Target electron affinity among films that contain selenium

Which of 9 films that contain selenium has an electron affinity of 3.78 eV, within 0.03 eV? Candidates were calculated one at a time with HSEsol in VASP 6.6.1. Before these calculations, the structures had been relaxed with r2SCAN.

The candidates, with their band gap from earlier calculations, were as follows.

| candidate | crystal structure | film | band gap (eV) |
|---|---|---|---|
| MgCdSe2(11-20) | R-3m | 7.9 Å | 1.355 |
| GeSn2Te2Se(11-20) | P3m1 | 8.5 Å | 1.146 |
| HfSiSe(100) | P4/nmm | 7.2 Å | 0.198 |
| MgZn3CdSe5(100) | Imm2 | 4.1 Å | 3.133 |
| InCuSe2(110) | I-42d | 4.1 Å | 2.230 |
| Cd2Pb3Se5(010) | C2/m | 9.0 Å | 1.641 |
| InAgSe2(110) | I-42d | 4.3 Å | 2.780 |
| ZnHgTeSe(11-20) | R3m | 8.6 Å | 1.679 |
| MgZnSe2(10-10) | R-3m | 5.5 Å | 1.859 |

The candidates were ordered using earlier results for films that contain selenium: in those, a larger band gap mostly meant a smaller electron affinity.

The search began with MgZnSe2(10-10), which gave 3.82 eV.

This was too high, so a crystal with a larger band gap came next: InCuSe2(110), whose band gap was 2.230 eV. It gave 3.79 eV.

This crystal met the target within the tolerance, so the search ended here.